Locating the biaxial strain in the (001) plane that yields a desired density for YIn2N3 (C2/c)

For YIn2N3 (C2/c), we vary the biaxial strain in the (001) plane until the density matches 7.79 g/cm³ to within 0.03 g/cm³, calculated with r2SCAN in VASP 6.6.1. Calculations are available only at -4.5, -3, -1.5 and 0 %.

The search begins at 0 %, with a result of 7.47 g/cm³. The value obtained so far is too low. It is known that stretching a crystal usually lowers its density, so the search moves to −1.5 % and obtains 7.64 g/cm³. Drawing a straight line through the last two results points to about −2.8 %. The run at −3 %, closest to this, gives 7.81 g/cm³. This value falls inside the tolerance, which concludes the search.